### Finding the biaxial strain in the (010) plane at which ZrHfO4 (Pc) reaches a given band gap

The question is at which biaxial strain in the (010) plane the band gap of ZrHfO4 (Pc) reaches 3.62 eV, within 0.01 eV. I answered it with LDA calculations in GPAW. The geometries come from a prior relaxation with PBE. The available settings for runs are 0, +0.75, +1.5 and +2.25 %, and no others.

Run one, at +0.75 %: 3.78 eV. This is above the target, and the direction is not yet known. A second run at 0 % gives 3.84 eV. From a straight line through the last two points, the target falls at about +2.75 %. At +2.25 %, the nearest setting, the result is 3.62 eV. That is close enough to 3.62 eV, so no further runs are needed.